Finding the biaxial strain in the (001) plane at which Ta3Pt5W2 (P4/mmm) reaches a given density

The question was which biaxial strain in the (001) plane gave Ta3Pt5W2 (P4/mmm) a density of 20.350 g/cm³, within 0.030 g/cm³. It was answered with calculations using PBEsol in Quantum ESPRESSO 7.5. Only the settings -2.25, -1.5, -0.75 and 0 % were available for the runs.

The first run, at 0 %, gave 20.172 g/cm³.

The run left the value too low. As stretching a crystal usually lowers its density, the setting was moved to -1.5 %, and the result was 20.509 g/cm³.

The last two runs, joined by a straight line, pointed to about -0.79 %. At -0.75 %, the closest available setting, the result was 20.343 g/cm³.

This met the tolerance, and no further runs were needed. In total, three runs were made.